Which of the crystals that contain titanium has the wanted formation energy

Which of these 9 crystals that contain titanium has a formation energy of -0.239 eV/atom, within 0.020 eV/atom? I answered this with PBE calculations in GPAW, one candidate after another.

I list the volume per atom of each candidate here, as known from earlier calculations.

```
candidate             volume per atom (Å³)
Ti5Nb (Pmmm)                        17.473
TiTa3NbC5 (Imm2)                    11.039
TiFeCoPt (P4mm)                     13.672
HfTiSi4 (F222)                      15.317
ZrHf2TiCu4Si8 (I4mm)                15.103
TiPd2PtSi4 (Pm)                     15.290
Ca2TiSiO6 (P4/mmm)                  10.587
Ti2ZnSi (Pmmm)                      14.933
TiAl (Pmm2)                         16.533
```

Among crystals that contain titanium, a larger volume per atom has mostly gone with a higher formation energy in earlier results, so I let that guide which candidate to try.

Starting with Ca2TiSiO6, I obtain a formation energy of -2.915 eV/atom.

That is too low, so I take a crystal with a larger volume per atom: Ti5Nb, with 17.473 Å³. It gives 0.085 eV/atom.

Drawing a straight line through the two most recent results, the target corresponds to a volume per atom of roughly 16.729 Å³. Of the candidates left, TiAl (16.533 Å³) is nearest, and its result is -0.230 eV/atom.

So this is the one, found after three runs.